Calculations with r2SCAN in the unnamed code determine at which thickness of a film with (10-10) faces the electron affinity of InN (wurtzite) reaches 4.87 eV within 0.02 eV. The accessible settings are limited to 6.2, 9.3, 12.4 and 15.5 Å.

At 9.3 Å, the first run yields 4.73 eV. Too low, but with one run the direction is unknown. A second run at 12.4 Å gives 4.86 eV. The target of 4.87 eV is thus met within tolerance, after two runs.